Tuning the band gap of NbAlO4 (C2/m) through the biaxial strain in the (100) plane

This search seeks the biaxial strain in the (100) plane for which the band gap of NbAlO4 (C2/m) equals 3.35 eV within 0.01 eV. All runs are PBE calculations in CP2K 2026.2. Only the settings 0, +1.5, +3 and +4.5 % are available for calculation.

A first calculation at 0 % gives 3.51 eV.

At the starting setting, which lies at one end of the range, the value came out too high. All remaining candidates lie on one side of this setting. Of these, +3 % was run next. Its result is 3.38 eV.

The target has not yet been reached in this direction. The next run is at +4.5 % and gives 3.35 eV.

At +4.5 %, the result of 3.35 eV meets the target. This required three runs.

Every run described above appears in the table below, listed in the order it was made.

```
strain (%),band gap (eV)
0,3.51
3,3.38
4.5,3.35
```